The search covers 8 crystals of space group Pm-3m that contain chlorine. The goal is a lattice parameter a of 5.3088 Å within 0.0300 Å, calculated for each candidate in turn with PET-OMat-S+D3(BJ) in UPET. The table below lists the mean atomic mass of every candidate, which is already known.

| candidate | mean atomic mass (u) |
|---|---|
| Ca3BiCl3 | 62.22 |
| Sr3PCl3 | 57.17 |
| Sr3SbCl3 | 70.14 |
| Ca3AsCl3 | 43.07 |
| Sr3NCl3 | 54.75 |
| Li4BrCl3 | 26.75 |
| Sr3AsCl3 | 63.45 |
| Ca3PCl3 | 36.79 |

We pick candidates with a simple rule that holds for crystals of space group Pm-3m that contain chlorine: a higher mean atomic mass usually comes with a larger lattice parameter a.

The search begins with Ca3AsCl3. The calculation yields a lattice parameter a of 5.7048 Å.

Too high, so you choose Li4BrCl3, whose mean atomic mass is lower at 26.75 u. The calculation gives 5.1274 Å.

The last two points suggest, on a straight line, a mean atomic mass of roughly 31.88 u. Among the remaining crystals Ca3PCl3 is closest, at 36.79 u. Its result is 5.6368 Å.

After three runs, the search stops. The results and the search rule put the mean atomic mass of the wanted crystal between 26.75 u and 36.79 u. No untried candidate falls in this window, so the search returns no crystal. Of all results, Li4BrCl3 comes closest, with 5.1274 Å.